### Picking a crystal by its formation energy among crystals of space group F-43m

Take 10 crystals of space group F-43m. We're looking for a formation energy of -2.45 eV/atom, to within 0.09 eV/atom. We compute one candidate at a time, with MACE-MPA-0 in MACE. Here is what earlier calculations give for the mean nearest-neighbour distance of each candidate.

```
candidate  mean nearest-neighbour distance (Å)
AlMo4Se8                                  2.46
BaCaYBiO6                                 2.31
InMo4Se8                                  2.52
CaYMg4                                    3.23
TiCo4W                                    2.48
Sc2InPd                                   2.94
MgZnAl4S8                                 2.40
GaMo4Se8                                  2.47
K2MgZrO4                                  2.39
InCoAgAu                                  2.80
```

Earlier results on crystals of space group F-43m tell us something. Mean nearest-neighbour distances and formation energies mostly rise together there. A larger mean nearest-neighbour distance points to a higher formation energy. That guides the search.

1. The first run is Sc2InPd, and it gives -0.48 eV/atom.
2. That's above the target. We go for a smaller mean nearest-neighbour distance: K2MgZrO4, with 2.39 Å. Result: -2.43 eV/atom.

That matches -2.45 eV/atom. This is the one. It took two runs.